Goal: find the biaxial strain in the (100) plane that gives Zn3CuSn2 (Pmm2) a density of 7.22 g/cm³, to within 0.01 g/cm³. Method: PBEsol in GPAW. Runs are possible only at 0, +0.5, +1 and +1.5 %.

The search begins at 0 %, where the value is 7.38 g/cm³.

The value so far is too high. Since stretching a crystal usually lowers its density, the next setting is +0.5 %. It gives 7.33 g/cm³.

The last two runs define a straight line. It meets the target at roughly +1.60 %. At +1.5 %, the nearest setting, we get 7.22 g/cm³.

The result lies within the tolerance, so the search is over.